**Crystals that contain barium: identification of a crystal with a specified mean nearest-neighbour distance**

The search covers 10 crystals that contain barium, with the aim of finding a mean nearest-neighbour distance of 2.4077 Å (tolerance 0.0300 Å). Candidates were calculated one after another with LDA in Quantum ESPRESSO.

The candidates and their known values of mean atomic mass are given in the table below.

| candidate | structure | mean atomic mass (u) |
|---|---|---|
| Ba2ClF3 | Pn-3m | 61.2 |
| BaLiH3 | cubic perovskite | 29.5 |
| BaSrCuBrO2 | R3m | 66.7 |
| BaMgO2 | P4/mmm | 48.4 |
| BaCdF4 | P4/mmm | 54.3 |
| Ba2NCl | R-3m | 81.0 |
| CsBa2PBr2 | P-6m2 | 99.7 |
| BaZrSeO2 | P4/mmm | 67.9 |
| Ba2TiSnO6 | P4/mmm | 53.7 |
| BaSr3O4 | Pm-3m | 58.0 |

Among crystals that contain barium, a higher mean atomic mass has mostly gone with a larger mean nearest-neighbour distance in earlier results, and the selection was made accordingly.

First, CsBa2PBr2 was calculated. The result is 3.2849 Å. Since the value exceeds the target, Ba2TiSnO6 was taken next because of its lower mean atomic mass of 53.7 u. The result is 2.1446 Å. From a straight line through the previous two results, the target corresponds to a mean atomic mass of about 64.3 u. BaSrCuBrO2, at 66.7 u, is nearest among those left. Its result is 2.2353 Å. The value lies below the target. Ba2NCl, whose mean atomic mass is higher at 81.0 u, was calculated next and gives 2.8661 Å. Linear estimate: a mean atomic mass of about 70.6 u. Nearest remaining candidate: BaZrSeO2, with 67.9 u. Result: 2.3950 Å. The result matches the target of 2.4077 Å within the tolerance, so this is the crystal sought.